### A search among crystals with the wurtzite structure for a given elastic constant C33

An elastic constant C33 of 80.9 GPa, within 10.0 GPa, is sought among 11 crystals with the wurtzite structure, calculating the candidates one by one with PET-MAD-S 1.6 in UPET 0.3.1. Earlier calculations give the mean nearest-neighbour distance of each candidate, as listed in the table below.

| candidate | mean nearest-neighbour distance (Å) |
|---|---|
| GaP | 2.358 |
| SiGe | 2.402 |
| BP | 1.963 |
| AlAs | 2.458 |
| CdTe | 2.839 |
| AlP | 2.371 |
| InAs | 2.642 |
| ZnO | 1.969 |
| InP | 2.555 |
| AlSb | 2.675 |
| AlN | 1.888 |

Earlier results for crystals with the wurtzite structure show that those with a larger mean nearest-neighbour distance mostly have a lower elastic constant C33. The choice of candidate follows this rule. First, AlAs is calculated, giving 147.6 GPa. Since the result lies above the target, the next candidate should have a larger mean nearest-neighbour distance. The choice is InAs (2.642 Å), giving 111.7 GPa. Drawn through the last two results, a straight line meets the target at a mean nearest-neighbour distance of about 2.800 Å. Nearest among those left is CdTe, at 2.839 Å. It yields 64.9 GPa. A linear estimate from the last two results places the target near a mean nearest-neighbour distance of 2.772 Å. The closest remaining candidate is AlSb (2.675 Å), which gives 106.2 GPa. The search ends here. Its guiding rule and the values found so far require a mean nearest-neighbour distance between 2.675 Å and 2.839 Å, a range that none of the untried candidates occupies. The closest value, 64.9 GPa, was found for CdTe.